## Search over biaxial strain in the (010) plane for a wanted mean nearest-neighbour distance in HfO2 (Pca2_1)

Search over biaxial strain in the (010) plane for HfO2 (Pca2_1), target mean nearest-neighbour distance 2.0694 Å within 0.0003 Å, using PET-OMat-S in UPET 0.3.1. Only 0, +0.8, +1.6 and +2.4 % are available as settings.

Start at +2.4 %, giving 2.0612 Å. Value too low at the extreme setting of the first run. That leaves settings on one side only. Next: +1.6 %, giving 2.0666 Å. The step went the right way but not far enough. 0 % gives 2.0692 Å. That meets the target of 2.0694 Å within tolerance after three runs. Search complete.

The table lists each run in sequence.

| strain (%) | mean nearest-neighbour distance (Å) |
|---|---|
| 2.4 | 2.0612 |
| 1.6 | 2.0666 |
| 0 | 2.0692 |